# A target band gap among crystals that contain indium

The search covers 8 crystals that contain indium and seeks a band gap of 3.814 eV, within 0.100 eV. Each step is one r2SCAN calculation in VASP. All calculations use structures relaxed earlier with PBEsol. For all candidates, the mean atomic mass is already available:

| candidate | structure | mean atomic mass (u) |
|---|---|---|
| Al7InN8 | Cm | 25.98 |
| Al6InAs2P5 | Imm2 | 41.53 |
| Y4Sc2GaInN8 | Cm | 46.38 |
| Al2InN3 | I4/mmm | 35.13 |
| Ti4In2CO | P-3m1 | 56.14 |
| VInO4 | I4_1/a | 38.29 |
| In3Cu | Cu3Au type | 102.00 |
| In2Fe3 | R-3m | 79.43 |

For crystals that contain indium, a higher mean atomic mass has mostly gone with a smaller band gap in earlier results, and the choice follows this. First candidate: VInO4, with 2.004 eV. The value falls short of the target, so the choice moves to a lower mean atomic mass. Al7InN8 (25.98 u) gives 3.761 eV. That is the crystal we were looking for, found after two runs.